The ionisation energy of B2PN (single layer) is to be brought to 5.11 eV, within 0.04 eV, by adjusting the biaxial strain in its plane. Each run is an AM05 calculation in SIESTA 5.4.2. Runs can be performed only at -3, -1.5, 0, +1.5 and +3 %.

Starting at 0 %, one obtains 4.91 eV. Since the result is too low and its trend with the setting is not yet known, a further run follows at -3 %, with 4.49 eV. A linear estimate from the last two results places the target near +1.4 %. The closest setting that can be used is +1.5 %, which yields 5.09 eV. The result meets the target within the tolerance, and the search stops here, after three runs.